Looking through crystals of four elements for the band gap we are after

The goal is a band gap of 5.5 eV, within 0.2 eV. The candidates are 12 crystals of four elements. We compute them one by one using B3LYP in VASP. Before these calculations, the crystal structures had been relaxed. The method for that was r2SCAN. One thing is known in advance: the mean atomic mass. This table gives it for each candidate.

| candidate | structure | mean atomic mass (u) |
|---|---|---|
| Zn3Cd2Te4Se | R3m | 101.0 |
| Zr2HfTiO8 | I-42m | 44.7 |
| Rb2KScF6 | Fm-3m | 36.9 |
| ZnInAsTe | R3m | 95.7 |
| TaNbAl2O8 | C2 | 38.0 |
| GaSnBO4 | Pnma | 37.6 |
| AlGaIn2N4 | I-42m | 47.8 |
| Zn2SiGeP4 | Pc | 44.4 |
| Sc2InBN4 | P3m1 | 33.9 |
| Cu2HgSiTe4 | I-42m | 108.3 |
| La2TaNbO8 | C2 | 56.6 |
| SrHf2PbO6 | P4/mmm | 74.8 |

Earlier results give us a hint for crystals of four elements. Those with a higher mean atomic mass mostly have a smaller band gap. We let this guide the choice.

We start with Rb2KScF6. The result is 8.9 eV. Too high. We move to SrHf2PbO6, whose mean atomic mass is higher at 74.8 u. That gives 4.9 eV. Too low. We move to La2TaNbO8, whose mean atomic mass is lower at 56.6 u. That gives 5.6 eV. That result falls inside the tolerance. The search ends here with this crystal, after three runs.